## Finding the pressure that gives Ag (fcc) a chosen volume per atom

Which pressure gives Ag (fcc) a volume per atom of 16.272 Å³, within 0.040 Å³? To find out, we calculate the volume per atom with PBE+D3(BJ) in VASP 6.6.1 at several settings. We can carry out runs at 0, 1.5, 3, 4.5 and 6 GPa and at no other settings.

Our first calculation is made at 6 GPa. It gives 16.071 Å³.

So far the value is too low. Physics gives a clear hint here: pressure lowers the volume per atom. Following that hint, we move to 3 GPa and obtain 16.433 Å³.

The last two points, joined by a straight line, reach the target at about 4.3 GPa. At 4.5 GPa, the nearest setting, the result is 16.246 Å³.

That is close enough to the target of 16.272 Å³, so we stop.